**The search for a given shear modulus among crystals of space group Cc**

This section searches 12 crystals of space group Cc for one whose shear modulus equals 32 GPa, allowing a deviation of 4 GPa. Each candidate is calculated separately in UPET with PET-OMat-S.

The volume per atom of each candidate is known from earlier calculations and is listed in the following table.

| candidate | volume per atom (Å³) |
|---|---|
| Au2SiS3 | 27.5 |
| Hf2SiN4 | 11.8 |
| GaCuSeS | 20.8 |
| NbInBi | 24.1 |
| AlGaS3 | 22.7 |
| TaNb3P4 | 16.1 |
| NbGaBi | 22.1 |
| InAgSeS | 27.0 |
| ZnSnAsP | 24.7 |
| Hf3MoN2 | 14.4 |
| WSnO5 | 12.6 |
| NbAlBi | 22.2 |

The choice of candidates draws on earlier results for crystals of space group Cc, which indicate that a larger volume per atom mostly goes together with a lower shear modulus.

The first candidate is TaNb3P4, with a shear modulus of 110 GPa. Since the result exceeds the target, the next candidate is chosen with a larger volume per atom. This is Au2SiS3, with a volume per atom of 27.5 Å³, and its calculation yields 12 GPa. The straight line defined by the last two results reaches the target at a volume per atom of approximately 25.2 Å³. The next calculation is therefore made for ZnSnAsP, whose volume per atom of 24.7 Å³ is closest, and gives 33 GPa. As this value is within the tolerance of the target, the search is concluded, and this crystal is the one sought.